**Finding the biaxial strain in the (11-20) plane that sets the volume per atom of In3Ni2 (P-3m1)**

Here the biaxial strain in the (11-20) plane is varied until the volume per atom of In3Ni2 (P-3m1) lies within 0.010 Å³ of 17.342 Å³. Every run uses PBEsol and the program VASP. It should be borne in mind that the computations are limited to 0, +0.5, +1 and +1.5 %.

At +0.5 % the calculation gives 17.433 Å³. As the current value is too high and stretching a crystal usually gives it more volume, the search moves to 0 %. This gives 17.338 Å³. With 17.338 Å³ at 0 %, the target of 17.342 Å³ is met. In total two runs were needed.